### Setting the mean nearest-neighbour distance of PtSnSe2S2 (P3m1) by shear strain between [11-20] and [0001]

At which shear strain between [11-20] and [0001] does the mean nearest-neighbour distance of PtSnSe2S2 (P3m1) reach 2.5398 Å, within 0.0004 Å? Calculations with PBE+D3(BJ) in VASP 6.6.1 are used to find out. For this, the options are 0, +1.12, +2.25 and +3.38 %, with nothing outside that list.

We start at +1.12 %, which gives 2.5427 Å. That is above the target, and a single run does not show which way to move, so a second run is made at +3.38 %. It gives 2.5371 Å. A straight line through the last two runs reaches the target at about +2.3 %. The nearest available setting is +2.25 %, which gives 2.5400 Å. That is within tolerance of the target, so the search stops here after three runs.